The question is which biaxial strain in the (0001) plane brings the mean nearest-neighbour distance of ZrHfMoN3 (P3m1) to 2.2462 Å, within 0.0020 Å. It is answered with MACE-MPA-0 in MACE 0.3.16. Values are available at -2.4, -1.2, 0, +1.2 and +2.4 %. Other settings have no entries.

Run 1 is at -2.4 %. The result is 2.2039 Å. Because stretching a crystal usually moves its atoms apart, a value that is too low calls for a move to 0 %. The run with 0 % gives 2.2237 Å.

A straight line through the last two runs reaches the target at about +2.7 %. The nearest available setting is +2.4 %. It gives 2.2459 Å. This is within the tolerance. The search ends here.